# Finding the strain along [010] under uniaxial stress that gives Zr2ZnNi2Ge (Amm2) a target uniaxial stress

We want the uniaxial stress of Zr2ZnNi2Ge (Amm2) to come to −1.810 GPa, give or take 0.300 GPa, and we look for the strain along [010] under uniaxial stress that does this. Each run is a MACE-MPA-0 calculation in MACE 0.3.16. Keep in mind that runs are possible only at -2, -1, +1 and +2 %.

The starting run at +2 % comes out at 3.074 GPa. The value so far is too high. Since more stretching needs more tensile stress, the next run uses +1 %, which gives 1.618 GPa. Fitting a straight line through the last two results gives about −1.4 %. The next run is at −1 %, as close as we can get, and it gives −1.819 GPa. That is within the tolerance, and the search ends here.